## Search for the pressure at which Li3VO4 (Pmn2_1) reaches a given density

Task: find the pressure at which the density of Li3VO4 (Pmn2_1) reaches 3.163 g/cm³, within 0.020 g/cm³. Each run calculates the density with PET-MAD-S 1.6 in UPET 0.3.1. Each run must use one of the following settings: 0, 3, 6 and 12 GPa.

Run 1 at 0 GPa: 2.687 g/cm³. It is known that pressure raises the density. As the value so far is too low, 6 GPa is chosen next and yields 2.893 g/cm³. Drawing a straight line through the last two runs puts the target at about 13.9 GPa. The run at 12 GPa, nearest to it, gives 3.170 g/cm³. With this result inside the tolerance, the search for 3.163 g/cm³ is complete.